Which biaxial strain in the (001) plane gives Pb4SeS3 (Cmmm) a minimum direct gap of 1.48 eV? The tolerance is 0.02 eV. Runs with TASK in GPAW 26.7.0 settle this. Before these calculations, all structures were relaxed with PBE. Only the settings -3, -1.5, 0, +1.5 and +3 % are available for runs.

Run one is at 0 %. It gives 1.43 eV. This falls short of the target. A second setting is tried to see the trend. At −1.5 % the result is 1.33 eV. The last change made matters worse. The setting +3 % lies on the other side. It yields 1.52 eV. By a linear estimate, the target lies near +2.1 %. The next run uses +1.5 %, which is nearest. It gives 1.48 eV. This value counts as a match for the target of 1.48 eV. The search ends here.